### Setting the pressure for a target lattice parameter c in Sn2AsI (R-3m)

For Sn2AsI (R-3m), the goal is a lattice parameter c of 22.05 Å, with a tolerance of 0.04 Å. The setting to vary is the pressure, and each run is an LDA calculation in GPAW. The available runs cover 0, 1.5, 3 and 6 GPa and nothing in between.

Starting from 0 GPa, the calculation gives 22.19 Å. So far the result is too high, and pressure usually shortens the lattice parameters. That points the search toward 1.5 GPa, where the value becomes 21.98 Å. None of the settings works. The target of 22.05 Å lies between the values from 0 GPa and 1.5 GPa, adjacent settings that both fall outside the tolerance. Of these, 1.5 GPa is closer, with 21.98 Å. Interpolating linearly, the target corresponds to about 1.0 GPa.